### Screening crystals of four elements for a wanted effective hole mass

Goal: find, among 9 crystals of four elements, a crystal whose effective hole mass is 0.461 mₑ give or take 0.070 mₑ. Method: PBEsol, code: VASP, one crystal per run. Before these calculations, all structures had been relaxed with LDA.

For each candidate, the band gap is known from earlier calculations and is given in the following table.

| candidate | band gap (eV) |
|---|---|
| AlGaInAs3 (P3m1) | 0.31 |
| Al4GaIn3As8 (Amm2) | 0.90 |
| ScInCdO4 (R3m) | 1.32 |
| InPb2SbO6 (P4/mmm) | 0.70 |
| Al2InBAs4 (Pm) | 0.51 |
| Al3Ga2In3As8 (Pm) | 0.70 |
| YSc2Ga2N5 (Imm2) | 0.74 |
| YSc2Al2N5 (Imm2) | 0.37 |
| Mg2GeSnO6 (R3) | 3.47 |

Earlier results tell us that for crystals of four elements, the effective hole mass is mostly larger when the band gap is larger. That guides the choice here.

1. We start with AlGaInAs3, which gives 0.083 mₑ.
2. To bring the value up we choose a larger band gap: YSc2Ga2N5 has 0.74 eV and gives 0.432 mₑ.

This is close enough to the target of 0.461 mₑ, and the search ends with this crystal after two runs.